We seek the biaxial strain in the (001) plane at which Cs2SnI6 (Fm-3m) has a density of 5.02 g/cm³, to within 0.01 g/cm³. The density is calculated with PET-MAD-S 1.6+D3(BJ) using UPET. Consider only -3, -2, -1 and 0 %, since runs at any other setting are not possible here.

The first run, at 0 %, gives 4.91 g/cm³.

The current result is too low. It is known that stretching a crystal usually lowers its density. The search therefore moves to -1 %, which gives 4.96 g/cm³.

Drawing a straight line through the last two results puts the target near -2.2 %. The closest setting available is -2 %. It gives 5.02 g/cm³.

Since this agrees with the target 5.02 g/cm³ within the tolerance, the search stops here.